# Finding the pressure that gives ZrNbCN (P4/mmm) the density we want

To find the pressure at which the density of ZrNbCN (P4/mmm) comes to 8.016 g/cm³ (within 0.020 g/cm³), I did a series of PBEsol calculations with VASP. For the setting itself, the options are limited to 0, 4, 8, 12 and 16 GPa.

I started at 0 GPa, which gave 7.630 g/cm³.
With the current value too low, and given that pressure raises the density, the sensible next step was 8 GPa. It produced 7.832 g/cm³.
Going by a straight line through the last two points, about 15.3 GPa should hit the target. The nearest setting, 16 GPa, gave 8.020 g/cm³.
This lands close enough to the target of 8.016 g/cm³, and the search ended after three runs.